For Mn3Co3Pt2 (P4mm), the question was at which biaxial strain in the (001) plane its in-plane stress would equal -2.041 GPa, within 0.200 GPa. It was answered with r2SCAN calculations run in the unnamed plane-wave code. Runs were possible only at -2, -1, +1 and +2 %.

The starting point was +2 %, where the value came out as 2.041 GPa. The value so far was too high. Since more stretching needs more tensile stress, the next run used -1 %, which gave -0.960 GPa. From the last two runs, a linear estimate placed the target near -2.1 %. The closest setting that could be used was -2 %, where the value was -2.046 GPa. This met the target within the tolerance. In all, three runs were made.